We want the strain along [110] under uniaxial stress that brings the volume per atom of Ir (fcc) to 14.304 Å³, to within 0.010 Å³. Calculations with vdW-DF-cx in VASP 6.6.1 are used to find it. Calculations are available only at the following settings: -0.8, 0, +0.8 and +1.6 %.

We start at −0.8 % and obtain 14.151 Å³. The next run uses 0 %. It was chosen because the value so far is too low and because stretching a crystal usually gives it more volume. The result is 14.212 Å³. Still short of the target after a step in the right direction, we go on to +0.8 %. The result is 14.273 Å³. We moved in the right direction but are not there yet. Going further, to +1.6 %, gives 14.333 Å³. Since +0.8 % and +1.6 % are neighbours and their results enclose 14.304 Å³ without either being within the tolerance, no available setting satisfies the criterion. The closest result, 14.333 Å³, comes from +1.6 %. A straight line drawn between the two results meets the target at about +1.21 %.